**Selection of a crystal with a chosen net spin moment per atom from crystals that contain ruthenium**

The goal is a crystal with a net spin moment per atom of 0.398 μB, within 0.030 μB, from among 12 crystals that contain ruthenium. Each candidate is computed separately using PBE in SIESTA 5.4.2. Relaxation of the structures was done separately, with PBEsol, before the present calculations.

For each candidate, the density of states near the Fermi level is already available from previous calculations.

\begin{tabular}{lrr}
\hline
candidate & structure & DOS within 0.2 eV of the Fermi level (states/eV per atom) \\
\hline
Mn3In2Ru3C2 & P-4m2 & 0.691 \\
Mn3In2Ru3C2 & P4mm & 0.571 \\
Co2Ru2Si3Ge & Pm & 0.637 \\
Al5CoCuIrRu2 & Pm & 0.312 \\
Al2RuBiO6 & R3 & 0.424 \\
NaRu3Si2 & P6/mmm & 0.987 \\
Ba2RuSnO6 & P4/mmm & 0.379 \\
AgRu & Cmmm & 1.209 \\
Ni2Cu2Ru & C2/m & 1.032 \\
CoNi4Ru3 & P2/m & 1.453 \\
Fe2Ni3Ru3 & Pmmm & 1.026 \\
SrCaHfRuO6 & I-4 & 0.277 \\
\hline
\end{tabular}

The choice is guided by earlier results for crystals that contain ruthenium. In these, a higher density of states near the Fermi level mostly accompanies a larger net spin moment per atom.

The first candidate is Co2Ru2Si3Ge. Its net spin moment per atom comes out as 0.121 μB.

To raise the value, a candidate with a higher density of states near the Fermi level is taken: Ni2Cu2Ru, at 1.032 states/eV per atom. The result is 0.418 μB.

This crystal fulfils the condition. The search ends after two runs.